Which of 10 crystals that contain fluorine has a volume per atom of 18.69 Å³, within 0.70 Å³? Candidates are calculated one after another with optB88-vdW, run in CP2K.

Each candidate's mean atomic mass is known from the start. The values are as follows.

| candidate | structure | mean atomic mass (u) |
|---|---|---|
| InF3 | R-3c | 43 |
| CsF | rock salt | 76 |
| CsHgF3 | cubic perovskite | 78 |
| Sn2AsF | Pmn2_1 | 83 |
| Cs2PtH3F3 | Fmm2 | 58 |
| Cd3Br2Cl2F2 | Fmmm | 67 |
| KLi3F4 | Pm-3m | 17 |
| LiF | rock salt | 13 |
| Cs2TeBrF6 | Fm-3m | 59 |
| Cd3Br4F2 | I4/mmm | 77 |

Previous results for crystals that contain fluorine indicate that a higher mean atomic mass mostly comes with a larger volume per atom. Candidates were chosen with this in mind. First candidate: InF3. Result: 14.55 Å³. Since the last value falls short of the target, a candidate with a higher mean atomic mass is chosen. Cs2PtH3F3 (58 u) gives 19.01 Å³. The crystal sought has been found.